**Adjusting the biaxial strain in the (001) plane to set the strain normal to the plane of BaTi2O5 (C2/m)**

To determine at which biaxial strain in the (001) plane the strain normal to the plane of BaTi2O5 (C2/m) comes to -2.656 % (within 0.300 %), we performed a series of PBE calculations with VASP. Runs can be carried out only at -3, -1.5, +1.5 and +3 %, with no intermediate settings.

The search starts at -1.5 % with a result of 2.263 %.

With the current value too high, the choice of the next setting follows from the fact that a crystal that is stretched in a plane usually gets thinner across it. Accordingly, +1.5 % is calculated next and yields -1.975 %.

This moves toward the target without reaching it, and the next run, further on at +3 %, yields -3.709 %.

Neither +1.5 % nor +3 %, which are adjacent among the available settings, brings the result within the tolerance, even though the target of -2.656 % lies between their results. The closest is +1.5 %, with -1.975 %. On a straight line between the two results, the target would be reached at about +2.1 %.

Each of the runs mentioned above appears in the table below, which preserves the order of execution.

```
strain (%),normal strain (%)
-1.5,2.263
1.5,-1.975
3,-3.709
```